# Finding the biaxial strain in the (0001) plane at which HfAsI (P3m1) reaches a target mean nearest-neighbour distance

Calculations with PBE+D3(BJ) in VASP 6.6.1 were used to determine the biaxial strain in the (0001) plane at which HfAsI (P3m1) attains a mean nearest-neighbour distance of 2.7496 Å, within 0.0010 Å. Within this study, runs can be made at -2, -1, 0, +1 and +2 % and at no other setting.

The first run, at -2 %, gives 2.7208 Å. At this stage the result was too low. It is known that stretching a crystal usually moves its atoms apart, so 0 % was chosen next, giving 2.7348 Å.

A straight line through the last two runs reaches the target at about +2.1 %. The nearest available setting, +2 %, gives 2.7495 Å. Since this result is within the tolerance, no further runs were needed. In total, the search took three runs.